**The biaxial strain in the (001) plane that gives SrTiO3 (P4mm) a chosen maximum zone-centre phonon frequency without LO shift**

The target is a maximum zone-centre phonon frequency without LO shift of 537.96 cm⁻¹ for SrTiO3 (P4mm), with a tolerance of 1.00 cm⁻¹. The setting varied is the biaxial strain in the (001) plane. Each run uses PBEsol in the unnamed code. The set of possible settings was limited to -0.8, 0, +0.8 and +1.6 %.

A first calculation at 0 % returns 546.06 cm⁻¹. The target is lower than this. A second point at +0.8 % is taken to find the direction. It returns 538.44 cm⁻¹. The tolerance is met, and the search stops after two runs.